Among 10 films with (11-20) faces, the aim is one with an electron affinity of 3.1 eV, within 0.1 eV. Candidates are calculated one after another with PBEsol in VASP. The crystal structures had been relaxed with PBE before these calculations.

Earlier calculations already give the band gap of every candidate. They are listed below.

| candidate | crystal structure | film | band gap (eV) |
|---|---|---|---|
| LiCl(11-20) | wurtzite | 13.7 Å | 5.8 |
| AlInS3(11-20) | R3c | 6.4 Å | 1.2 |
| AlCuO2(11-20) | P6_3/mmc | 7.2 Å | 1.5 |
| Si2GeSn(11-20) | R3m | 8.2 Å, H-capped | 1.0 |
| Si6SnC(11-20) | R3m | 3.8 Å | 0.2 |
| ZnO(11-20) | wurtzite | 9.9 Å | 1.2 |
| ZnSiAsP(11-20) | R3m | 3.9 Å | 0.5 |
| CaTiTeO2(11-20) | P3m1 | 5.5 Å | 0.8 |
| Sn4PbTe2S3(11-20) | R3m | 8.6 Å | 0.9 |
| LuYSe2F2(11-20) | R-3m | 8.1 Å | 2.2 |

Earlier results for films with (11-20) faces show that those with a larger band gap mostly have a smaller electron affinity. I used this to choose the candidates.

The first candidate is AlCuO2(11-20), with an electron affinity of 3.4 eV. Since the value is too high, the next choice is LuYSe2F2(11-20), whose band gap is larger at 2.2 eV. The result is 3.1 eV. LuYSe2F2(11-20) gives 3.1 eV, which meets the target. The search took two runs.